MgHf2ZnO6 (R3): finding the biaxial strain in the (11-20) plane that gives a wanted volume per atom

This entry tracks a search for the biaxial strain in the (11-20) plane that brings the volume per atom of MgHf2ZnO6 (R3) to 11.291 Å³, within 0.010 Å³, using PBEsol calculations in VASP. Calculations are available only at the following settings: -0.5, 0, +0.5 and +1 %.

The search begins at -0.5 %, which gives 11.260 Å³. The value so far is too low. Since stretching a crystal usually gives it more volume, the next setting to try is 0 %, which gives 11.326 Å³. Here the available settings are simply too coarse. The target of 11.291 Å³ falls between neighbouring settings -0.5 % and 0 %, and neither result is within the tolerance. Interpolating in a straight line gives about -0.27 %. The closest actual result is 11.260 Å³, for -0.5 %.